# Search among crystals that contain iron for a target net spin moment per atom

This search looked for a net spin moment per atom of 1.48 μB, within 0.05 μB, among 11 crystals that contain iron. The net spin moment per atom was computed candidate by candidate with PBEsol in GPAW 26.7.0.

The density of states near the Fermi level of each candidate was known from earlier calculations and is listed below.

| candidate | structure | DOS within 0.2 eV of the Fermi level (states/eV per atom) |
|---|---|---|
| FeCoNiPd | P2/m | 0.92 |
| NaLiFe2Bi2 | P4mm | 0.36 |
| ZnCrFeHg | P4mm | 0.82 |
| FeNiBi2O6 | R3 | 0.49 |
| VMn2FeO6 | P4/mmm | 0.29 |
| MnFe2Pd5Pt2 | P4mm | 1.02 |
| Fe2Co3Pd3 | Fmmm | 0.83 |
| KBaFe4As4 | C2/m | 0.79 |
| MnFe | CsCl type | 1.09 |
| Fe2MoB4 | Immm | 0.53 |
| FeCu2GeS4 | I-42m | 0.32 |

Earlier results for crystals that contain iron showed that those with a higher density of states near the Fermi level mostly had a larger net spin moment per atom. This trend guided the choice of candidates.

Candidate 1, Fe2MoB4, gave a net spin moment per atom of 0.20 μB. Below target, so the search moved to a higher density of states near the Fermi level: MnFe (1.09 states/eV per atom) gave 1.52 μB. The result for MnFe, 1.52 μB, met the target of 1.48 μB. The search ended after two runs.